For WMo4As4P (Cm), we search for the biaxial strain in the (001) plane that gives a mean nearest-neighbour distance of 2.4869 Å within 0.0005 Å, calculating each setting with LDA in SIESTA 5.4.2. Keep in mind that calculations are available only at 0, +0.8, +1.6 and +2.4 %, so the answer has to be one of these settings.

At +2.4 %, the first calculation yields 2.4928 Å.

So far the result is too high. Recall that stretching a crystal usually moves its atoms apart. Following that, we try +1.6 % next and obtain 2.4901 Å.

Drawing a straight line through the last two results, we expect the target at about +0.65 %. The nearest setting we can use is +0.8 %, and it gives 2.4871 Å.

The result lies within the tolerance, and we are done.